For Bi3SbTe6 (R3m), the biaxial strain in the (0001) plane is sought at which the volume per atom equals 34.05 Å³ within 0.02 Å³. All runs use rev-vdW-DF2 in Quantum ESPRESSO. The data cover the settings -1.5, -1, -0.5 and 0 % and no others.

Starting at −1 % yields 33.88 Å³.

So far the result is too low, and stretching a crystal usually gives it more volume. The search therefore moves to −0.5 %, which gives 34.04 Å³.

With that, the result lies within the tolerance, and the search stops after two runs.